At which pressure does the band gap of BaTiO3 (R3m) come to 3.46 eV, within 0.03 eV? We run HSE03 calculations in the unnamed plane-wave code to find out. We relax the crystal structures with PBE before these calculations. At present the workflow accepts just the settings 0, 3, 6 and 12 GPa.

We begin with a run at 0 GPa, which gives 3.81 eV. At the outermost setting the first run gives a value that is too high. The remaining candidates all lie on one side, and the next run, with 3 GPa, gives 3.64 eV. By a linear estimate, the target lies at about 6.2 GPa. The run at 6 GPa, the nearest available setting, gives 3.48 eV. That meets the tolerance, and the search for 3.46 eV ends here.